To find the share of Cd replaced by Zn at which the lattice parameter c of CdSe (wurtzite) comes to 6.931 Å, give or take 0.030 Å, I did a series of PBEsol runs in Quantum ESPRESSO. The only settings available for runs are 0, 25, 50, 75 and 100 %.

At 50 % the result is 6.781 Å. Too low so far. With only one point the direction is unclear, so the second run is at 25 %, giving 6.922 Å. This lies within the tolerance, which ends the search after two runs.